The biaxial strain in the (0001) plane is sought at which the band gap of ScGaO3 (R32) comes to 3.751 eV (tolerance 0.030 eV). Method: PBE in CP2K 2026.2. The calculations can be run at -1, 0, +1 and +2 % and at no other setting.

At 0 %: 3.627 eV.

The value falls short of the target. A second run at +2 %, to find the direction, gives 3.240 eV.

The last two runs, joined by a straight line, point to about −0.6 %. At −1 %, the closest available, the result is 3.745 eV.

The result is close enough to 3.751 eV, so the search is complete after three runs.